# Ca4SiBr4 (P-43m): finding the share of Br replaced by I that gives the wanted lattice parameter a

To find the share of Br replaced by I at which the lattice parameter a of Ca4SiBr4 (P-43m) comes to 6.82 Å (within 0.02 Å), I ran LDA calculations in SIESTA. Settings other than 0, 25, 50, 75 and 100 % could not be run, so only those values are covered.

A first run at 100 % yields 7.10 Å. With the first run at the end of the range already too high, the search could only move one way. Running 50 % gave 6.87 Å. Continuing in the same direction to 25 % gives 6.81 Å. That matches 6.82 Å within tolerance, so the search is done. By interpolation between the runs, the setting for exactly 6.82 Å is near 29.2 %.